## Which of the crystals that contain cadmium reaches the wanted Debye temperature

The goal is to find, among 15 crystals that contain cadmium, one with a Debye temperature of 269.64 K ± 7.00 K. Each candidate is calculated with PET-OMAD-S in UPET 0.3.1.

For each candidate, the volume per atom is already known from previous calculations:

```
candidate            volume per atom (Å³)
Be5CdTe6 (P31m)                     23.82
MgCdC2O6 (R-3)                      10.30
Cd2Sn2As3P (C2)                     27.20
In2CdSnSb4 (Cm)                     34.41
RbCdSb (P4/nmm)                     33.01
Mg5Cd (P-62m)                       21.55
MgCdSeS (Cm)                        25.33
MgAl2In2CdS8 (Imm2)                 20.70
Mg2Cd2Se3S (Cm)                     26.24
ZnCd3TeSe3 (R3m)                    28.03
ZnCd4SeS4 (Cm)                      24.12
Cd6TeSe5 (R3)                       29.09
Zn2Cd2TeSe3 (R3m)                   26.62
Cd2SiGeP4 (I-4)                     21.51
MgZnCdTe3 (P6_3mc)                  31.83
```

Earlier results for crystals that contain cadmium show that those with a larger volume per atom mostly have a lower Debye temperature. This guides the choice of the next candidate.

The first candidate is MgCdC2O6, with a Debye temperature of 520.10 K. Above the target, so the search turns to a larger volume per atom. Mg2Cd2Se3S, at 26.24 Å³, yields 201.83 K. A straight line through the last two results puts the target at a volume per atom of about 22.84 Å³. Of the remaining candidates, Be5CdTe6 comes nearest (23.82 Å³) and gives 272.90 K. With this result, the sought crystal is found and the search is complete.